To establish the pressure that gives NiGe (Pnma) a lattice parameter a of 5.27 Å (tolerance 0.01 Å), a series of PET-OMAD-S calculations was performed with UPET. Runs are available at 0, 3, 6 and 9 GPa and at no other settings.

At 0 GPa, the initial run gave a value of 5.29 Å.
The next setting, 6 GPa, was selected on physical grounds: the value so far was too high, and pressure usually shortens the lattice parameters. This run gave 5.23 Å.
The last two results, joined by a straight line, point to about 2.0 GPa. A calculation at the nearest available setting, 3 GPa, gave 5.27 Å.
The search therefore converged at 3 GPa, with 5.27 Å, after three runs.